Search for a specified net spin moment per atom in crystals of space group P4/mmm that contain zinc

Which of 8 crystals of space group P4/mmm that contain zinc has a net spin moment per atom of 0.8 μB, within 0.1 μB? We answer this by calculating the net spin moment per atom of one candidate after another with PBE in FLEUR. The crystal structures had been relaxed with PBEsol before these calculations. Values of density of states near the Fermi level for all candidates, known from earlier calculations, are collected in the table below.

```
candidate  DOS within 0.2 eV of the Fermi level (states/eV per atom)
LaMnZn2                                                          0.8
Mn2ZnAl                                                          0.7
ScVZn2                                                           0.8
Mn3Zn4W                                                          0.5
Mn3Zn4Re                                                         0.5
Mn3Zn4Fe                                                         0.6
Mn2ZnNi                                                          0.6
Mn6ZnGeC2                                                        0.8
```

For crystals of space group P4/mmm that contain zinc, earlier results indicate that the net spin moment per atom is mostly smaller where the density of states near the Fermi level is higher. This trend guides the search. For Mn2ZnNi, the first candidate, the net spin moment per atom comes out as 1.8 μB. Since the result exceeds the target, the next candidate has a higher density of states near the Fermi level. This is LaMnZn2 (0.8 states/eV per atom), which gives 0.8 μB. The search is thus complete after two runs, with this crystal as the result.